Among 15 films that contain germanium, one is sought whose ionisation energy lies within 0.100 eV of 7.300 eV. Each candidate is calculated in turn with PBEsol in GPAW.

Earlier calculations give the following values of band gap for the candidates.

| candidate | crystal structure | film | band gap (eV) |
|---|---|---|---|
| CdGeAs2(110) | I-42d | 16.8 Å | 0.529 |
| K2GeF6(10-10) | P-3m1 | 14.6 Å | 5.973 |
| MgGeSe3(11-20) | R3c | 9.9 Å | 0.930 |
| K3AuGe4(100) | Pmmn | 16.4 Å | 0.213 |
| HfGeTe4(110) | Cmc2_1 | 11.5 Å | 0.561 |
| Ge4Sn2Te3Se3(010) | Cm | 12.5 Å | 0.411 |
| Mg4Be2Ge3(111) | – | 11 Å, Be at the surface | 0.307 |
| TiGeO4(100) | Cmmm | 9.6 Å | 1.103 |
| SiGe4(001) | C2/m | 8.5 Å, H-capped | 1.299 |
| ZnGeN2(010) | Pna2_1 | 6.4 Å | 1.581 |
| GeSn2C(11-20) | R3m | 3.9 Å | 0.515 |
| ZrGeSeO3(001) | – | 10 Å, Se at the surface | 0.303 |
| Si3Ge3SnC(010) | Cm | 7.7 Å | 0.000 |
| GeSn2Te2S(11-20) | P3m1 | 8.4 Å | 0.595 |
| Si2GeC(010) | Cm | 3.4 Å | 0.851 |

Earlier results for films that contain germanium show that those with a larger band gap mostly have a higher ionisation energy. This guides the choice of candidates. ZrGeSeO3(001) is calculated first, giving an ionisation energy of 4.854 eV. Below target. Next: ZnGeN2(010), larger band gap (1.581 eV). Result: 6.030 eV. Since the value lies below the target, K2GeF6(10-10) is chosen for its larger band gap of 5.973 eV. Its result is 7.332 eV. This crystal is therefore the one sought, and no further candidates are examined.